## Finding the share of Nb replaced by Mo that gives Ta2Nb2C3 (R3m) its wanted mean nearest-neighbour distance

For Ta2Nb2C3 (R3m), we search for the share of Nb replaced by Mo that brings the mean nearest-neighbour distance to 2.1524 Å, within 0.0020 Å. Each run uses r2SCAN in the unnamed code. The available runs use 0, 25, 50, 75 and 100 %, and nothing lies in between.

The first run, at 50 %, gives 2.1602 Å. The value is too high, but one run cannot tell us the direction. So we try 0 % and obtain 2.1951 Å. We reverse direction, because the last step increased the distance to the target. At 75 % we get 2.1512 Å. The search ends here, since the result matches 2.1524 Å within the tolerance.